Looking through crystals that contain tin for the density of states near the Fermi level we are after

Among 14 crystals that contain tin, which one has a density of states near the Fermi level close to 0.324 states/eV per atom? We accept anything within 0.010 states/eV per atom. Each run is an LDA calculation in FLEUR MaX-R8.1. The atoms were not relaxed in these runs. That step had been done before, with PBE+D3(BJ).

Before any run, we have the mean atomic mass of each candidate. It is listed below.

| candidate | structure | mean atomic mass (u) |
|---|---|---|
| TiSnSe2S2 | P2/m | 65 |
| WSnSe2S2 | P-6m2 | 87 |
| TaSn2S6 | P-3m1 | 68 |
| TaSnTe4 | P3m1 | 135 |
| TaSnSe4 | P-3m1 | 103 |
| Sn2TeSeS2 | P3m1 | 85 |
| PtSnTe4 | P-3m1 | 137 |
| In4Au3Sn | P4mm | 146 |
| VSn2S6 | P-3m1 | 53 |
| TaSnS4 | P-3m1 | 71 |
| ZrSnS4 | C2/m | 56 |
| NbSn2S6 | P-3m1 | 58 |
| TiSnSe3S | Cm | 73 |
| SnSeS | P-3m1 | 77 |

We can lean on earlier results for crystals that contain tin. In those, the density of states near the Fermi level is mostly higher where the mean atomic mass is higher. So we pick candidates with that in mind. The search begins with VSn2S6. Its density of states near the Fermi level is 0.290 states/eV per atom. The value is below the target. Next comes a crystal with a higher mean atomic mass: NbSn2S6, at 58 u. Its result is 0.265 states/eV per atom. With NbSn2S6, we got further from the target. The rule of thumb did not hold here. The mean atomic mass clearly is not the whole story. We fell short. So we pick TaSnS4, which has a higher mean atomic mass of 71 u. The result is 0.318 states/eV per atom. This meets 0.324 states/eV per atom within the tolerance. So the search has found its crystal.